The question was which of 12 crystals that contain zinc would give a density of 14.1 g/cm³, with a tolerance of 0.2 g/cm³. Candidates were calculated one after the other with PBEsol in the unnamed plane-wave code.

The mean atomic mass of each candidate was already known and is listed below.

```
candidate	mean atomic mass (u)
Cu2ZnSnSe4 (I-42m)	78
ZnSnO3 (R3c)	46
ZnSiP2 (I-42d)	39
ZnCu (Fd-3m)	64
ZnO (CsCl type)	41
ZnSe (zinc blende)	72
MgZnBe5CdTe8 (Cm)	79
Zn3Cu (P4/mmm)	65
ZnAu (CsCl type)	131
ZnO (P4_2/mnm)	41
MnZnF6 (R-3)	29
LuZn2 (Imma)	102
```

Among crystals that contain zinc, earlier results indicated that the density was mostly higher where the mean atomic mass was higher. The search was guided by this.

The first candidate was ZnSiP2, whose density came out at 3.4 g/cm³. That was too low, so a crystal with a higher mean atomic mass came next: LuZn2, whose mean atomic mass was 102 u. It gave 9.4 g/cm³. The value fell short of the target, so the search turned to a crystal with a higher mean atomic mass, ZnAu at 131 u. The result was 14.2 g/cm³. The search ended with ZnAu, whose result of 14.2 g/cm³ met the target. It had taken three runs.